We look for the pressure that gives WSnO5 (I4mm) a mean nearest-neighbour distance of 1.8315 Å, to within 0.0009 Å. Each run is an LDA calculation in SIESTA 5.4.2. Only a limited set of settings is available. It consists of 0, 1.5, 3 and 6 GPa.

First try: 0 GPa. This gives 1.8499 Å. We know that pressure usually brings the atoms closer together. The current value is too high. This points to 3 GPa as the next setting. The result is 1.8400 Å. The linear estimate from the last two runs is 5.6 GPa. Nearest to that is 6 GPa, which gives 1.8310 Å. It meets the tolerance. In total the search took three runs.